To find the strain along [0001] under uniaxial stress that gives SiGe3 (P-3m1) a volume per atom of 21.939 Å³ (within 0.020 Å³), I ran LAMMPS 22 Jul 2025 with Tersoff at several settings. We can only run it at -0.8, 0, +0.8 and +1.6 %.

I started at +1.6 %. That gave 22.169 Å³. We are too high at this point. It is known that stretching a crystal usually gives it more volume. That points to +0.8 %, which gives 22.052 Å³. A straight line through the last two runs reaches the target at about +0.03 %. The nearest available setting is 0 %. It gave 21.936 Å³. This lies within the tolerance of the target. The search took three runs.